Screening crystals of four elements for a target minimum direct gap

Goal: a minimum direct gap of 3.547 eV, within 0.100 eV, among 10 crystals of four elements. One candidate per run, calculated with r2SCAN+rVV10 in the unnamed plane-wave code. Earlier calculations give the formation energy of each candidate:

```
candidate  structure  formation energy (eV/atom)
WMoTeS3       P2_1/m                     −0.7978
HfTiPb2O6       Pmm2                     −2.7013
ScZnInO4         R3m                     −2.4745
GaB2As2P        Amm2                      0.2721
Ba2InSbO6     P4/mmm                     −2.4259
KLaTiO4       P4/nmm                     −3.3263
YPbAsI2        P-6m2                     −0.7326
Ba2TaGaO6      Fm-3m                     −3.0948
ZrTiPb2O6      Fm-3m                     −2.6565
AlGa2As2P         Pm                     −0.5170
```

Earlier results for crystals of four elements indicate that those with a higher formation energy mostly have a smaller minimum direct gap, and the search uses this.

1. Starting with AlGa2As2P, the result is 1.678 eV.
2. This is too low, so the next candidate has a lower formation energy: ScZnInO4, with −2.4745 eV/atom. It gives 2.317 eV.
3. Next, with a lower formation energy: Ba2TaGaO6 (−3.0948 eV/atom), giving 4.464 eV.
4. The linear estimate from the last two results is a formation energy of about −2.8299 eV/atom. The closest candidate left is HfTiPb2O6, at −2.7013 eV/atom, which gives 2.733 eV.

The search ended without a match. Based on the results so far and the search rule, the wanted crystal should have a formation energy between −3.0948 eV/atom and −2.7013 eV/atom, but no untried candidate falls in that range. The closest result was that of HfTiPb2O6, at 2.733 eV.